The task is to find the pressure at which NbMoSeS3 (P3m1) has a lattice parameter c of 23.428 Å, to within 0.070 Å. The calculations use r2SCAN+D3(BJ) in GPAW 26.7.0. Keep in mind that runs are possible only at 0, 1.5, 3 and 6 GPa.

At 1.5 GPa, the starting point, the result is 24.231 Å. So far the result is too high. We know that pressure usually shortens the lattice parameters, and this tells us which side to move to. The next setting is 3 GPa, and it gives 23.893 Å. The linear estimate from the two latest results is about 5.1 GPa. The closest setting to that is 6 GPa, which gives 23.399 Å. With this, we are within the tolerance of the target, and no further runs are needed.